### The lattice parameter a of Si7Sn (Cm) as the share of Si replaced by Ga is varied

In this exercise we ask at which share of Si replaced by Ga the lattice parameter a of Si7Sn (Cm) reaches 13.2770 Å, within 0.0070 Å. We answer the question with PET-OMat-S calculations in UPET 0.3.1. Keep in mind that runs are available only at 0, 3.57, 7.14 and 14.29 %, so the answer has to be one of these values.

Our first run is at 0 %, and it comes out at 13.1346 Å. Run one took an extreme setting and fell short. Settings on one side are all that is left. Trying 7.14 % gives 13.1843 Å. The result improved but did not reach the target, so we continue to 14.29 %, where the calculation gives 13.2752 Å. This result is within the tolerance, which completes the search.